Matching the minimum direct gap to a target across crystals of space group Cmmm

Task: among 13 crystals of space group Cmmm, find one with a minimum direct gap of 3.79 eV ± 0.10 eV. Each candidate is calculated separately with HSE06@PBE in GPAW. Before the property calculations, each structure was relaxed with r2SCAN.

Already available for every candidate is its mean atomic mass:

```json
[
  {"candidate": "Hf3SnO8", "mean atomic mass (u)": 65.18},
  {"candidate": "CaBrCl", "mean atomic mass (u)": 51.81},
  {"candidate": "HfSiGe2O8", "mean atomic mass (u)": 39.99},
  {"candidate": "LaNbO4", "mean atomic mass (u)": 49.30},
  {"candidate": "NbBiO4", "mean atomic mass (u)": 60.98},
  {"candidate": "Zr2HfPb3O9", "mean atomic mass (u)": 75.10},
  {"candidate": "SnBrCl", "mean atomic mass (u)": 78.02},
  {"candidate": "ZrHfS4", "mean atomic mass (u)": 66.33},
  {"candidate": "Ca2Cl2O", "mean atomic mass (u)": 33.41},
  {"candidate": "HfSiO4", "mean atomic mass (u)": 45.10},
  {"candidate": "YNbO4", "mean atomic mass (u)": 40.97},
  {"candidate": "ZrHfO4", "mean atomic mass (u)": 55.62},
  {"candidate": "SrZr2PbO6", "mean atomic mass (u)": 57.33}
]
```

In earlier results for crystals of space group Cmmm, mean atomic masses and minimum direct gaps mostly move in opposite directions: a higher mean atomic mass, a smaller minimum direct gap. The selection follows this trend.

Starting with HfSiGe2O8, the minimum direct gap comes out at 4.23 eV. Too high, so next comes a crystal with a higher mean atomic mass: HfSiO4, at 45.10 u. It gives 3.77 eV. The crystal fits the target 3.79 eV. The search is finished.